### Searching crystals of four elements for a target minimum direct gap

Among 14 crystals of four elements, one with a minimum direct gap of 4.0 eV is sought, within 0.1 eV. The candidates are calculated one by one with SCAN in VASP 6.6.1. For reference, the table gives the formation energy of all candidates. The numbers are from earlier calculations.

| candidate | structure | formation energy (eV/atom) |
|---|---|---|
| SrNbAsO6 | P312 | -2.465 |
| LuSc2AlO6 | P-6m2 | -3.622 |
| AlGaIn2N4 | I-4 | -0.600 |
| AlBPN | P3m1 | -0.922 |
| Y3Al3Ga2N8 | Pm | -1.301 |
| KLaZr2O6 | Amm2 | -3.581 |
| SrZr2PbO6 | P4/mmm | -3.181 |
| Al2GaAsP2 | I-4m2 | -0.594 |
| ZrPbBi2O6 | Pmm2 | -1.787 |
| ScAlGaN3 | I4mm | -1.208 |
| BaHfP2O8 | P-3m1 | -3.197 |
| BaNa2SiTe4 | I-42m | -0.977 |
| Y2AlGaN4 | I-4 | -1.352 |
| Al3SbAsP | P3m1 | -0.455 |

The choice of candidate relies on earlier results for crystals of four elements. In those results, the minimum direct gap is mostly smaller where the formation energy is higher.

The first candidate is SrZr2PbO6. Its minimum direct gap comes out as 3.5 eV. The last result is too low. A lower formation energy should help, so LuSc2AlO6 (-3.622 eV/atom) is calculated. It gives 4.0 eV. This crystal meets the target. No further candidates were checked.